### Finding the biaxial strain in the (001) plane that gives SnF4 (I4/mmm) a desired mean nearest-neighbour distance

The question addressed here is at which biaxial strain in the (001) plane the mean nearest-neighbour distance of SnF4 (I4/mmm) reaches 1.927 Å, within 0.001 Å, and it is answered by LDA calculations in CP2K. Calculations are available only at -1.6, -0.8, 0, +0.8 and +1.6 %, so the answer can be given only in terms of these settings.

The search begins at 0 %, where the calculation yields 1.932 Å.

The value obtained so far is too high, and since stretching a crystal usually moves its atoms apart, the next run was placed at −1.6 %, which gave 1.921 Å.

A linear estimate based on the last two runs puts the target near −0.73 %. Since the closest setting available is −0.8 %, the run is made there, with a result of 1.927 Å.

The result is thus within the tolerance, which concludes the search after three runs.

All of the calculations mentioned in this section are gathered in the following table, which preserves the order in which they were made.

| strain (%) | mean nearest-neighbour distance (Å) |
|---|---|
| 0 | 1.932 |
| −1.6 | 1.921 |
| −0.8 | 1.927 |